## Search for the pressure that gives CaC2 (I4/mmm) the wanted lattice parameter a

The aim is to find the pressure at which CaC2 (I4/mmm) has a lattice parameter a of 3.7235 Å (within 0.0070 Å), using PBEsol+D3(BJ) calculations carried out with Quantum ESPRESSO 7.5. At 0, 2, 4, 6 and 8 GPa, and at no other setting, runs could be performed.

The first run, at 0 GPa, gives 3.7694 Å. Given that pressure usually shortens the lattice parameters, and that the value so far is too high, the next setting is 4 GPa. It gives 3.6865 Å. Joining the last two runs by a straight line gives an estimate of about 2.2 GPa, and the closest setting that can be used, 2 GPa, gives 3.7254 Å. Since this is within the tolerance, no further runs are needed, and the search is complete after three runs.